### Search over strain along [11-20] under uniaxial stress for a chosen band gap of HfSe2 (CdI2 type)

At what strain along [11-20] under uniaxial stress does the band gap of HfSe2 (CdI2 type) come to 0.60 eV within 0.01 eV? I determined this with HLE17 calculations in VASP 6.6.1. I used structures relaxed with r2SCAN+D3(BJ) as input for these calculations. The available runs cover -2.4, -1.6, -0.8 and 0 % and nothing in between.

The first run, at 0 %, gives 0.86 eV. My first run used a setting at one end of the available range, and the value came out too high. That left only the settings on one side. I ran −0.8 % next, and it gave 0.79 eV.

A straight line through the last two runs reaches the target at about −2.97 %. The nearest setting available is −2.4 %, which gives 0.60 eV. That is within the tolerance, so I ended the search here after three runs.